**Matching a wanted formation energy among crystals of space group Pmn2_1**

The question is which of 15 crystals of space group Pmn2_1 reaches a formation energy of -1.31 eV/atom, within 0.06 eV/atom. We answer it by calculating one candidate after the other with r2SCAN in VASP 6.6.1.

We start from the mean atomic mass of the candidates, known in advance and given in the following table.

| candidate | mean atomic mass (u) |
|---|---|
| GaInSb2 | 107 |
| Mo2SiC | 58 |
| GaAgHg2S4 | 88 |
| InPd2Ge | 100 |
| InHO2 | 37 |
| GaBPN | 31 |
| InPd2As | 101 |
| ZrHfO4 | 56 |
| HfNiGe2 | 96 |
| NbNCl | 47 |
| Ag3Au3Sn2 | 144 |
| Ti2SiGe | 49 |
| NbHN | 36 |
| MnNF | 29 |
| TiNiGePb | 97 |

Earlier results for crystals of space group Pmn2_1 show that those with a higher mean atomic mass mostly have a higher formation energy. We use this to guide the choice.

Our first candidate, HfNiGe2, has a formation energy of -0.36 eV/atom. The result is above the target. We therefore try Mo2SiC, with a lower mean atomic mass of 58 u, and obtain -0.10 eV/atom. The value for Mo2SiC lies further from the target, which the rule of thumb did not predict. So the mean atomic mass is not all that matters, and we go on. Since we are above the target, we choose a crystal with a lower mean atomic mass. MnNF, at 29 u, gives -1.32 eV/atom. The search is finished, since this crystal comes close enough to -1.31 eV/atom. It took three runs.